Finding the biaxial strain in the (0001) plane that gives NbMoCN (P3m1) a chosen density

At which biaxial strain in the (0001) plane does the density of NbMoCN (P3m1) reach 8.865 g/cm³, within 0.030 g/cm³? We answer this with calculations using AM05 in Quantum ESPRESSO 7.5. Runs can be done at -2.4, -1.2, 0, +1.2 and +2.4 %, and at no other setting.

We start at 0 %. The result is 8.527 g/cm³.

At this point the result is too low. It is known that stretching a crystal usually lowers its density. Applying this, the next setting is -1.2 %, and the run gives 8.686 g/cm³.

A linear estimate from the last two runs puts the target near -2.6 %. We use the closest available setting, -2.4 %. It gives 8.850 g/cm³.

This lies within the tolerance around the target, and the search is complete after three runs.